The density of ScAl (CsCl type) is to be brought to 3.2 g/cm³, within 0.1 g/cm³, by choosing the share of Sc replaced by Ni. The calculations use Quantum ESPRESSO with PBEsol. Calculations can be done at 0, 25, 50, 75 and 100 % and at no other setting.

A first calculation at 75 % yields 5.0 g/cm³. The result exceeds the target, and a single run gives no direction. A second run at 100 % yields 6.1 g/cm³. The last two runs, joined by a straight line, point to about 34 %. At 25 %, the nearest setting available, the result is 3.6 g/cm³. Since the last step fell short, the next run goes further, to 0 %, and gives 3.2 g/cm³. That meets the target: at 0 % the value is 3.2 g/cm³, after four runs.

The table below lists every run described above, in the order in which it was made.

```
share replaced (%),density (g/cm³)
75,5.0
100,6.1
25,3.6
0,3.2
```